Exercise: setting the mean nearest-neighbour distance of CuPt (R-3m) by changing the strain along [0001] under uniaxial stress

Using PBE in VASP 6.6.1, we search for the strain along [0001] under uniaxial stress at which the mean nearest-neighbour distance of CuPt (R-3m) equals 2.64 Å within 0.01 Å. Keep in mind that runs exist for -2, -1, 0, +1 and +2 % only.

The first run, at 0 %, gives 2.67 Å. We move to -1 %, since the value so far is too high and stretching a crystal usually moves its atoms apart. This run gives 2.66 Å. Fitting a straight line through the last two runs gives about -3.0 % for the target. The next run is therefore at -2 %, the nearest available setting, and gives 2.64 Å. That meets the target of 2.64 Å within the tolerance, and the search ends.